Calculations with PBEsol in VASP are used, one candidate at a time, to find which of 11 crystals of space group P6_3/mmc reaches a mean nearest-neighbour distance of 2.718 Å, allowing 0.030 Å. The candidates are listed below together with their known mean atomic mass.

| candidate | mean atomic mass (u) |
|---|---|
| La3Ag | 131.2 |
| GaInTe3 | 113.5 |
| La3In | 132.9 |
| TaMn2 | 96.9 |
| HgS | 116.3 |
| TiFe2 | 53.2 |
| Ca2Sn | 66.3 |
| VMoN2 | 43.7 |
| NaBeP | 21.0 |
| Pd | 106.4 |
| RbCdBr3 | 87.5 |

Within crystals of space group P6_3/mmc, previous results suggest that a higher mean atomic mass usually comes with a larger mean nearest-neighbour distance, so the mean atomic mass serves as a guide.

The first candidate is NaBeP, with a calculated mean nearest-neighbour distance of 2.423 Å. That is too low, so a crystal with a higher mean atomic mass is chosen next: VMoN2, whose mean atomic mass is 43.7 u. It gives 2.097 Å. Contrary to the rule of thumb, VMoN2 took the result further from the target, which shows that the mean atomic mass does not decide the matter alone. The search goes on. As the result is too low, the search moves to a higher mean atomic mass and takes TaMn2 (96.9 u), which comes out at 2.476 Å. The last two results, taken on a straight line, point to a mean atomic mass of about 130.9 u, so La3Ag is chosen, whose mean atomic mass of 131.2 u is closest among those left. It gives 3.239 Å. Following a straight line through the last two results, the target should lie at a mean atomic mass of about 107.8 u. The nearest candidate still available is Pd, with 106.4 u, and it gives 2.736 Å. This meets the target of 2.718 Å within the tolerance, so this crystal is the match, after five runs.